The question is which strain along [110] under uniaxial stress gives CsSnIBr2 (P4/mmm) a uniaxial stress of 0.36 GPa, within 0.05 GPa. It was answered by calculations with r2SCAN in VASP. Calculations are available only at the following settings: -2, -1, +1 and +2 %.

The search begins at -1 %, which gives -0.24 GPa. The value so far is too low. Since more stretching needs more tensile stress, the next setting to try is +1 %, which gives 0.23 GPa. A straight-line estimate through the last two runs lands at about +1.6 %. Since +2 % is the nearest available setting, that was run next, giving 0.46 GPa. The search ends without a match. Settings +1 % and +2 % sit next to each other and bracket the target of 0.36 GPa, yet both miss it by more than the tolerance. Of the two, +2 % comes closest at 0.46 GPa, and linear interpolation puts the target at roughly +1.6 %.